Task: find which of 9 crystals that contain germanium has a band gap of 3.7 eV, within 0.1 eV. Band gap is calculated one candidate at a time with PW91 in GPAW. Geometries come from an earlier relaxation with PBEsol.

Mean atomic mass is already known for each candidate:

| candidate | mean atomic mass (u) |
|---|---|
| Ti2GeO6 (C2) | 29.37 |
| TiNbGe2 (Cmmm) | 71.51 |
| SiGeSnCO8 (Imm2) | 29.95 |
| Sc2GeTe3Se (Imm2) | 89.19 |
| Si5Ge4SnC2 (Pm) | 47.81 |
| Ge2N2O (Cmc2_1) | 37.85 |
| TiW2MoGe8 (Pm) | 91.04 |
| Cs3AuGe4 (Pmmn) | 110.78 |
| GeBi2Te4 (I-4m2) | 143.00 |

In earlier results for crystals that contain germanium, the mean atomic mass and the band gap mostly move in opposite directions. A candidate with a higher mean atomic mass is therefore expected to have a smaller band gap. GeBi2Te4 is calculated first and gives 0.0 eV. The value is too low. Ge2N2O, whose mean atomic mass is lower at 37.85 u, gives 2.9 eV. Ti2GeO6 follows, chosen for its lower mean atomic mass of 29.37 u. Result: 3.7 eV. The result lies within the tolerance, so the search stops at this crystal.